Which of 10 crystals of space group P6_3/mmc has a maximum zone-centre phonon frequency without LO shift of 214 cm⁻¹, within 20 cm⁻¹? We calculate the maximum zone-centre phonon frequency without LO shift for one candidate at a time with PET-OMAD-S in UPET 0.3.1.

For each candidate, the mean nearest-neighbour distance is known from earlier calculations. The table shows these values.

```
candidate  mean nearest-neighbour distance (Å)
KZnSb                                     2.96
HfTiSi                                    2.66
AgGeB                                     2.32
Mg2CdPt                                   2.69
BaLiAs                                    2.91
BaHCl                                     2.77
BaAuSb                                    3.02
CuScO2                                    1.89
AlW2N                                     2.31
TaC                                       2.13
```

The choice follows a trend seen in earlier results for crystals of space group P6_3/mmc. When the mean nearest-neighbour distance is larger, the maximum zone-centre phonon frequency without LO shift is mostly lower.

Candidate 1 is BaLiAs, with a result of 337 cm⁻¹. This is too high. So a crystal with a larger mean nearest-neighbour distance is next: BaAuSb, with 3.02 Å. It gives 140 cm⁻¹. By a straight line through the last two points, the target lies at a mean nearest-neighbour distance near 2.98 Å. We pick KZnSb, with 2.96 Å. It gives 207 cm⁻¹. This is the one that was looked for. The search stops after three runs.